One by one, 10 crystals of space group Immm are calculated with PW91 in FLEUR MaX-R8.1, with the goal of finding a minimum direct gap of 2.34 eV within 0.08 eV. All calculations start from crystal structures that were first relaxed with PBEsol. The table below lists the mean atomic mass of each candidate, which is already known.

```
candidate   mean atomic mass (u)
Li2AgCl3                   38.02
Sc2Al2InN5                 32.87
Mg2ZnO3                    27.00
Hf2TiSnO8                  54.30
SiGe3O8                    31.16
HfGe3O8                    43.70
TiGe3O8                    32.81
Zr2TiO6                    36.26
Ge3SnO8                    38.72
Si3GeO8                    23.74
```

The choice of candidates is guided by earlier results for crystals of space group Immm, in which a higher mean atomic mass usually came with a smaller minimum direct gap.

A first calculation on Ge3SnO8 yields 1.24 eV. As the value is too low, the next candidate should have a lower mean atomic mass. For Mg2ZnO3, with 27.00 u, the calculation gives 3.63 eV. Drawing a straight line through the two most recent results, the target corresponds to a mean atomic mass of roughly 33.33 u. Of the candidates left, Sc2Al2InN5 (32.87 u) is nearest, and its result is 1.63 eV. A linear estimate from the last two results suggests a mean atomic mass near 30.79 u. The closest remaining candidate is SiGe3O8, with 31.16 u, which yields 2.31 eV. At 2.31 eV, SiGe3O8 satisfies the target, so the search stops here.